The question here is at which biaxial strain in the (100) plane the mean nearest-neighbour distance of CuBSe2 (I-42d) reaches 2.115 Å, within 0.002 Å. We answer it with PBEsol calculations in the unnamed plane-wave code. The available settings are limited to -4.5, -3, -1.5 and 0 %.

The first calculation is done at -3 %. It comes out at 2.126 Å. Our current value is too high, and stretching a crystal usually moves its atoms apart. The search therefore moves to -4.5 %, which gives 2.116 Å. That is within the tolerance, so the search ends here.